### Selecting one of the crystals of space group Cmmm by its mean nearest-neighbour distance

The problem is to find which of 11 crystals of space group Cmmm has a mean nearest-neighbour distance of 1.981 Å, within 0.030 Å. The mean nearest-neighbour distance is calculated with PBE in SIESTA 5.4.2, for one candidate at a time.

The table below gives the mean atomic mass of every candidate, which is known beforehand.

```
candidate,mean atomic mass (u)
Ga4Te3S,86.7
Zr2HfTiN4,58.1
Mg4TeSeS2,46.0
Lu2Co5RuB4,65.7
W3N8,60.3
ZrNb5N6,53.3
Al2Co,37.6
NbAg,100.4
HfSn3O8,55.2
Ti3TaW4,132.5
CoRu,80.0
```

Since earlier results for crystals of space group Cmmm show that a higher mean atomic mass mostly accompanies a larger mean nearest-neighbour distance, we let the mean atomic mass guide the choice.

The search starts at Ti3TaW4, whose calculated mean nearest-neighbour distance is 2.745 Å.

As the result is too high, we proceed to W3N8, whose mean atomic mass of 60.3 u is lower. The calculation gives 1.971 Å.

This meets the requirement, and the search is complete after two runs.